Tuning the volume per atom of TiSnO4 (Pnc2) by strain along [010] under uniaxial stress

For TiSnO4 (Pnc2), the volume per atom should reach 11.10 Å³, give or take 0.01 Å³. The setting varied is the strain along [010] under uniaxial stress, and each run uses rigid-ion Morse in LAMMPS. Runs are available only at the following settings: -2.4, -1.6, -0.8 and 0 %.

The first calculation is done at 0 % and comes out at 11.14 Å³.

The value so far is too high. Since stretching a crystal usually gives it more volume, the next setting to try is −1.6 %, and it gives 11.07 Å³.

A linear estimate from the last two runs points to about −0.91 %. The run is made at −0.8 %, the nearest available setting, and yields 11.10 Å³.

That falls within the tolerance, which completes the search in three runs.